For Si7Ge3 (Imm2), the pressure is sought at which the lattice parameter b equals 3.8428 Å within a tolerance of 0.0040 Å. The calculations are done with Tersoff in LAMMPS 22 Jul 2025. The settings for which runs can be made are limited to 0, 2, 4 and 6 GPa. Values between or beyond these cannot be calculated.

The first run, at 2 GPa, gives 3.8652 Å. The result so far is too high, and since pressure usually shortens the lattice parameters, the setting 6 GPa is the appropriate next step. It gives 3.8179 Å. Taking the last two runs and assuming a straight line, the target is expected near 3.9 GPa. The nearest possible setting is 4 GPa, and it gives 3.8406 Å. This lies within the tolerance of the target value, and no further runs are needed.